At which biaxial strain in the (0001) plane does the in-plane stress of GaInO3 (R-3) come to 4.312 GPa, within 1.000 GPa? This is found out here by a series of calculations with PET-MAD-S 1.6, carried out in UPET 0.3.1. It should be kept in mind that runs are possible at -2.4, -1.2, +1.2 and +2.4 % and at no other settings.

The first run is made at -2.4 %, and a value of -10.282 GPa is obtained. A value that is too low has been obtained. As more stretching needs more tensile stress, the next run is made at -1.2 %. This run yields -4.967 GPa. If a straight line is drawn through the last two results, the target is reached at about +0.9 %. The run is made at the nearest available setting, +1.2 %, and gives 4.620 GPa. The required accuracy has been reached, and the search is finished with three runs.